We are looking for a crystal among 14 crystals of three elements whose Young's modulus is 385 GPa, give or take 10 GPa. Each candidate is calculated separately with PET-OMAD-S in UPET 0.3.1. From earlier calculations we already know the volume per atom of every candidate. The values are collected here:

| candidate | structure | volume per atom (Å³) |
|---|---|---|
| Ga3AlAs4 | R3m | 22.77 |
| Hf3NbN4 | R-3m | 11.15 |
| Hf3Sn3N8 | R-3m | 13.15 |
| TiTaNb2 | Pmmm | 17.22 |
| Mg2HgPt | P6_3/mmc | 19.17 |
| TaW2Mo2 | Fmm2 | 15.89 |
| TaNbSe3 | Pm | 19.51 |
| WTeO6 | P4/mmm | 14.34 |
| Sn2SbI | P-6m2 | 32.69 |
| MgWSe4 | P2/c | 23.12 |
| Sc2GeTe4 | Cmme | 27.94 |
| HfMoN2 | P-3m1 | 10.72 |
| Ti2GaSi | P6_3/mmc | 16.47 |
| GaB3P4 | P-43m | 13.48 |

Among crystals of three elements, a larger volume per atom mostly goes with a lower Young's modulus, according to earlier results. That helps us decide which candidate to try.

Our first candidate, Mg2HgPt, gives a Young's modulus of 44 GPa. The value is below the target, so we go to a smaller volume per atom. Hf3NbN4, with 11.15 Å³, gives 384 GPa. With this result, the crystal we were after has been found.